We want to find the pressure that brings the lattice parameter a of Ti3Nb2N5 (R-3m) to 2.973 Å, give or take 0.002 Å, using LDA in VASP 6.6.1. Runs can be done at 0, 3, 6 and 12 GPa, but not at any setting in between or beyond.

A first calculation at 0 GPa yields 2.991 Å. Physics helps here: pressure usually shortens the lattice parameters. As the current value is too high, we move to 6 GPa. The result is 2.973 Å. This lies within the tolerance, and we stop here after two runs.